Goal: find, among 13 films that contain indium, a crystal whose electron affinity is 2.3 eV within 0.1 eV. Calculations use HSE06 in VASP 6.6.1, one candidate at a time. Before these calculations, all crystal structures had been relaxed with PBEsol. From earlier runs, the band gap of each candidate is as follows.

```
candidate	crystal structure	film	band gap (eV)
ScInN2(11-20)	–	7 Å, Sc at the surface	2.344
AlGaInSb3(11-20)	P3m1	4.4 Å	1.791
InBr(010)	Cmcm	6.0 Å	3.026
AlIn2Sb2As(11-20)	P3m1	6.6 Å	0.680
Ga3In3SbAs5(100)	–	12 Å, Sb at the surface	1.659
AlIn4Sb3As2(010)	Cm	8.9 Å	1.553
InN(10-10)	wurtzite	9.2 Å	1.027
MgTiIn2N4(11-20)	P-6m2	8.8 Å	1.223
KMg3In2Bi3(100)	–	7 Å, In at the surface	0.498
ScInTeS(11-20)	–	7 Å, Te at the surface	1.397
Ga2InSb2P(010)	Imm2	4.3 Å	0.919
Ga2InSb2As(11-20)	P3m1	8.6 Å	1.355
GaIn2As2P(11-20)	P3m1	6.2 Å	0.981
```

Within films that contain indium, earlier results mostly pair a larger band gap with a smaller electron affinity. The selection follows this.

First candidate: Ga2InSb2P(010), with an electron affinity of 3.9 eV. Above target, so the next pick is ScInN2(11-20), whose band gap, 2.344 eV, is larger. Result: 2.9 eV. With the value too high, InBr(010) comes next for its larger band gap of 3.026 eV, and it gives 2.3 eV. That matches the target within tolerance, and the search ends with this crystal.